Which of 11 crystals that contain indium has a band gap of 1.7 eV, within 0.1 eV? To find out, I calculated the band gap with LDA in Quantum ESPRESSO for one candidate after another. All structures come from an earlier relaxation with r2SCAN, and I used them as they were. I already had the mean atomic mass of each candidate. The list follows.

| candidate | mean atomic mass (u) |
|---|---|
| In4NiCu (P4/mmm) | 97 |
| LaSc6InN8 (C2/m) | 40 |
| In2SbAs (P4/mmm) | 107 |
| ScInN2 (Pmc2_1) | 47 |
| In6AsP5 (Cm) | 77 |
| AlIn5N6 (P31m) | 57 |
| LaMgInO4 (I4mm) | 49 |
| ScAl2InN4 (P3m1) | 34 |
| ScAl2InO6 (Cm) | 31 |
| Al3In2AsP4 (R3m) | 51 |
| In6Se (R-3m) | 110 |

Among crystals that contain indium, the earlier calculations mostly pair a higher mean atomic mass with a smaller band gap. I applied this rule only to crystals that contain indium when choosing the next candidate.

The first candidate was In6Se. Its band gap came out as 0.0 eV. The value lies below the target, so I went on to AlIn5N6, whose mean atomic mass is lower (57 u). It gave 0.3 eV. That is too low, so I moved to a crystal with a lower mean atomic mass: ScAl2InO6, at 31 u. It gave 2.4 eV. Following a straight line through the last two results leads to a mean atomic mass of about 40 u. I ran LaSc6InN8, the nearest remaining candidate at 40 u, and obtained 0.0 eV. The last two results place the target at a mean atomic mass of about 34 u on a straight line. Nearest among the remaining crystals is ScAl2InN4 (34 u), which gave 1.7 eV. This crystal is the one I was looking for, so the search ends here.